This page records a search among 11 crystals of four elements for a maximum zone-centre phonon frequency without LO shift of 846 cm⁻¹ (tolerance 20 cm⁻¹). Each candidate was calculated individually with PBEsol as implemented in VASP.

Values of the mean nearest-neighbour distance from earlier calculations are available for all candidates and are shown in the table.

```
candidate           mean nearest-neighbour distance (Å)
YTaSi2O8 (I-4m2)                                  1.722
MgZn2HgS4 (P3m1)                                  2.376
SrBiIO2 (Cmcm)                                    2.530
Al2AgAsSe2 (I-4m2)                                2.463
VWSi2Ge2 (P4/mmm)                                 2.615
Na4Mg2SeS3 (Fmm2)                                 2.638
TaWSi2Ge2 (P4/mmm)                                2.647
SrMnSO6 (P312)                                    1.787
Li2GaPTe (P4/mmm)                                 2.549
CsRbPtCl6 (F-43m)                                 2.596
SrTi2SnO6 (Amm2)                                  1.979
```

Earlier results for crystals of four elements show that those with a larger mean nearest-neighbour distance mostly have a lower maximum zone-centre phonon frequency without LO shift. This tendency guides the choice of the next candidate.

The first candidate is YTaSi2O8, whose maximum zone-centre phonon frequency without LO shift comes out as 1050 cm⁻¹. The value lies above the target. SrTi2SnO6, whose mean nearest-neighbour distance is larger at 1.979 Å, is therefore calculated next and gives 722 cm⁻¹. Linear estimate from the last two points: target at a mean nearest-neighbour distance of about 1.882 Å. Closest remaining candidate: SrMnSO6, at 1.787 Å. Result: 757 cm⁻¹. The search ends here without a match. Going by the results so far and the rule that guided the search, the wanted crystal should have a mean nearest-neighbour distance between 1.722 Å and 1.787 Å, but none of the untried candidates falls in that range. The closest result was that of SrMnSO6, at 757 cm⁻¹.